# A target band gap among crystals that contain lead

We search 9 crystals that contain lead for one with a band gap of 1.6 eV, within 0.1 eV. One candidate at a time is calculated with rSCAN in VASP. The structures used here are not relaxed with the same method. They were relaxed earlier with PBE. The table below lists the mean atomic mass of each candidate, which is already known.

\begin{tabular}{lr}
\hline
candidate & mean atomic mass (u) \\
\hline
BaSn2PbO6 (Amm2) & 68 \\
Sn2PbTe2Se (P3m1) & 130 \\
CsPbF3 (cubic perovskite) & 79 \\
Pb4TeS3 (Cc) & 132 \\
MgGe2PbN4 (Cm) & 54 \\
CdPbSeS (Cm) & 108 \\
CeNi4Pb (Cmmm) & 97 \\
BaTi2PbO6 (Amm2) & 54 \\
Ba2Ti4SnPbO12 (Amm2) & 49 \\
\hline
\end{tabular}

For crystals that contain lead, earlier results give a useful rule: when the mean atomic mass is higher, the band gap is mostly smaller. The choice below follows this rule.

The first calculation is for BaSn2PbO6 and gives 1.3 eV.

This is too low, so the next candidate should have a lower mean atomic mass. We take MgGe2PbN4, whose mean atomic mass is 54 u. It gives 1.6 eV.

This matches the target of 1.6 eV within the tolerance, so this crystal is the one we are looking for.